At which biaxial strain in the (111) plane does the volume per atom of Ba2ZrPbO6 (Fm-3m) reach 15.25 Å³, within 0.04 Å³? Calculations with PBEsol in VASP answer this. The calculations can be done at -2, -1, 0, +1 and +2 % only.

A first run at 0 % gives 15.08 Å³.

The current result is too low. Because stretching a crystal usually gives it more volume, the search turned to +2 %, which gave 15.45 Å³.

The last two runs define a straight line. It meets the target near +0.9 %. The nearest setting we can use is +1 %, which gives 15.26 Å³.

The value falls within the tolerance. The search took three runs in all.